Using PET-OMat-S+D3(BJ) in UPET 0.3.1, the formation energy is calculated for one candidate after another, in order to find which of 16 crystals that contain gallium reaches -0.63 eV/atom within 0.03 eV/atom.

The table below lists the mean nearest-neighbour distance of each candidate, as obtained in earlier calculations.

```
candidate       structure  mean nearest-neighbour distance (Å)
AlGa3S6                Cm                               2.3046
AlGa5N6             P-6m2                               1.8401
Al3Ga2SbAs4           R3m                               2.4742
Ga8Te4Se3S           P3m1                               2.5083
Sc6Ga2InN9          P-31m                               2.1878
Al5Ga3Sb7As            P1                               2.6026
Al3Ga3Sb3As2P        P31c                               2.4716
AlGa2As2P            Imm2                               2.3949
AlGa9In2N12          P31m                               1.9548
Al2GaB3P3N3          P31m                               1.7710
AlGa4InSe3S3           Cm                               2.4051
Al5Ga3Sb3As5           Cm                               2.5017
Al3GaAg4Te4Se4         C2                               2.5279
YAlGa2N4              I-4                               1.9700
GaInAs2              P3m1                               2.5131
Al2GaSbP2            P3m1                               2.4042
```

Among crystals that contain gallium, a larger mean nearest-neighbour distance has in earlier results mostly gone with a higher formation energy, and the search is guided accordingly.

For Al5Ga3Sb7As, the first candidate, the calculation gives -0.09 eV/atom.

The result lies above the target. The next choice is therefore Sc6Ga2InN9, whose mean nearest-neighbour distance of 2.1878 Å is smaller. Its result is -1.42 eV/atom.

The last two results suggest, by a linear estimate, a mean nearest-neighbour distance of about 2.4342 Å. AlGa4InSe3S3 is closest among those left, at 2.4051 Å. It yields -0.64 eV/atom.

As this agrees with the target value of -0.63 eV/atom within the tolerance, this crystal is the one sought.